## ZnS (zinc blende): pressure required for a given band gap

This report covers a search for the pressure that gives ZnS (zinc blende) a band gap of 3.50 eV within 0.01 eV, based on HSE06@PBE calculations in GPAW 26.7.0. All structures were first relaxed with PBEsol and then used as input. The available settings are limited to 0, 1.5, 3 and 4.5 GPa, and no runs are possible in between.

The initial calculation is made at 0 GPa and returns 3.40 eV. Setting 1.5 GPa was chosen next. The first run, at the end of the available range, had given a value below the target, which leaves only settings on one side. The run with 1.5 GPa gives 3.50 eV. This is within tolerance of the target, and the search ends.